Target: a change in volume per atom of −1.46 %, within 0.08 %, for one of 8 point defects in crystals that contain chlorine. Calculations are done one at a time with PBE+D3(BJ) in the unnamed plane-wave code.

Known distance to the site's neighbours values for the candidates, from earlier calculations:

```
candidate	crystal structure	defect	mean distance to neighbours (Å)
CdCl2	P-4m2	Cu-doped, cell of 24 atoms	2.2565
ScCl3	R-3	Te-doped, +1.5% biaxial strain in the (0001) plane, cell of 32 atoms	2.8739
Sb4P3Cl3	Pm	16.7% S	2.5386
ZrPCl	P3m1	Se-doped, +2.4% biaxial strain in the (0001) plane, cell of 27 atoms	2.7293
HfTiCl8	P2	Se-doped, cell of 30 atoms	2.6571
CuHClF	R3m	Co-doped, −1% biaxial strain in the (0001) plane, cell of 32 atoms	2.3394
SbI3Cl8	P-1	O-doped, cell of 36 atoms	1.8466
CaCl2	R-3m	Br-doped, cell of 48 atoms	2.8851
```

Earlier results for point defects in crystals that contain chlorine show that those with a larger distance to the site's neighbours mostly have a larger change in volume per atom. This guides the choice.

The first calculation, for Te-doped ScCl3, gives 1.40 %. Since the value is too high, a crystal with a smaller distance to the site's neighbours is chosen next. This is Cu-doped CdCl2, with 2.2565 Å, and it gives −2.22 %. The last two results, joined by a straight line, point to a distance to the site's neighbours of about 2.3861 Å. Taking Co-doped CuHClF, at 2.3394 Å, gives −1.52 %. Close enough to −1.46 %, so this crystal is the answer. Stopped after three runs.